Adjusting biaxial strain in the (001) plane to reach a target in-plane stress in GaInSe2 (I222)

Calculations at the PBE level in VASP 6.6.1 are used here to find at which biaxial strain in the (001) plane the in-plane stress of GaInSe2 (I222) equals -0.663 GPa, within 0.100 GPa. Runs are possible only at the following settings: -2, -1, +1 and +2 %.

The first run, at -2 %, gives -1.251 GPa. The value so far is too low. Because more stretching needs more tensile stress, the next run uses -1 %, which gives -0.604 GPa.

Here the result falls within the tolerance around the target -0.663 GPa, and the search ends. Exactly -0.663 GPa would correspond to about -1.09 %, interpolated between the runs.